The question is at which share of Hf replaced by Ti the transverse speed of sound of HfNiSn (half-Heusler) reaches 2.762 km/s, within 0.020 km/s. Calculations with PET-OMAD-S in UPET 0.3.1 answer it. Calculations are available only at 0, 25, 50, 75 and 100 %.

The search starts at 100 %. The result is 3.048 km/s. With the starting setting at the edge of what is available and its result above the target, the search can only proceed in one direction. It moves to 50 %, where the calculation returns 2.757 km/s. The result falls inside the tolerance. The search is complete.